The question is which biaxial strain in the (0001) plane gives ZrTiInN (P-6m2) a density of 7.113 g/cm³, within 0.010 g/cm³. Runs at several settings with PBE in VASP answer it. For reference, the available settings are -2.25, -1.5, -0.75 and 0 %, and no others.

At 0 %, the first calculation yields 6.902 g/cm³. The value so far is too low. Since stretching a crystal usually lowers its density, the next run moves to -1.5 %, which gives 7.035 g/cm³. A straight line through the last two runs reaches the target at about -2.38 %. The nearest available setting is -2.25 %, which gives 7.107 g/cm³. That is close enough to the target of 7.113 g/cm³, and the search stops here.